For TiSiGe (C2/c), the strain along [001] under uniaxial stress is sought at which the mean nearest-neighbour distance equals 2.617 Å to within 0.002 Å. The calculations use PBE in VASP. Runs may be made at -1, 0, +1 and +2 %. No other settings are possible.

Starting at 0 %, the result is 2.589 Å. It is known that stretching a crystal usually moves its atoms apart. With the current value too low, this points to +1 % as the next setting, which gives 2.607 Å. A straight line through the last two runs reaches the target at about +1.6 %. The nearest setting available is +2 %, which gives 2.616 Å. This value meets the tolerance, and no further runs are needed.